Task: determine the biaxial strain in the (001) plane for which the density of Ru3PbO8 (Cmmm) equals 8.091 g/cm³ to within 0.007 g/cm³, using LDA calculations in VASP. The runs are restricted to -1.5, -1, -0.5 and 0 %, and no other settings are available.

The first run, at 0 %, gives 8.005 g/cm³. So far the result is too low, and stretching a crystal usually lowers its density. This points to −1 %, where we obtain 8.094 g/cm³. This is within the tolerance of the target, so the search ends here.